We searched among 16 crystals of space group P3m1 that contain arsenic for one with a longitudinal speed of sound of 4.75 km/s, within 0.10 km/s, calculating the longitudinal speed of sound with PET-OMAD-S in UPET 0.3.1 for one candidate at a time. The following table gives, for each candidate, the volume per atom known from earlier calculations.

```json
[
  {"candidate": "GaInAsP3", "volume per atom (Å³)": 22.440},
  {"candidate": "Ga6SbAs2P3", "volume per atom (Å³)": 22.233},
  {"candidate": "Ga3AsPN", "volume per atom (Å³)": 17.825},
  {"candidate": "Al2AsP", "volume per atom (Å³)": 21.636},
  {"candidate": "CuAsS2", "volume per atom (Å³)": 17.661},
  {"candidate": "Al3AsPN", "volume per atom (Å³)": 17.515},
  {"candidate": "AlIn4BAs6", "volume per atom (Å³)": 24.912},
  {"candidate": "In6AsPN4", "volume per atom (Å³)": 18.776},
  {"candidate": "Al2SbAs", "volume per atom (Å³)": 25.907},
  {"candidate": "In4SbAs3", "volume per atom (Å³)": 29.798},
  {"candidate": "Al3AsP2", "volume per atom (Å³)": 21.242},
  {"candidate": "Ga3As2P", "volume per atom (Å³)": 21.805},
  {"candidate": "Ga3InAsN3", "volume per atom (Å³)": 14.877},
  {"candidate": "In6SbAs4P", "volume per atom (Å³)": 28.758},
  {"candidate": "Al3SbAs2", "volume per atom (Å³)": 24.873},
  {"candidate": "Al3Sb2As", "volume per atom (Å³)": 26.991}
]
```

Since earlier results for crystals of space group P3m1 that contain arsenic show that a lower longitudinal speed of sound is mostly found where the volume per atom is larger, the search was directed accordingly.

The initial calculation, for Al3AsP2, gives 6.80 km/s.

This is above the target, so we turned to a crystal with a larger volume per atom, namely In6SbAs4P (28.758 Å³), which gives 3.72 km/s.

A straight line through the last two results puts the target at a volume per atom of about 26.245 Å³. Of the candidates left, Al2SbAs comes nearest, with 25.907 Å³. It gives 4.89 km/s.

A straight line through the last two results puts the target at a volume per atom of about 26.248 Å³. Of those left, Al3Sb2As comes nearest (26.991 Å³), and it gives 4.80 km/s.

This candidate is accordingly the crystal in question, which brought the search to an end.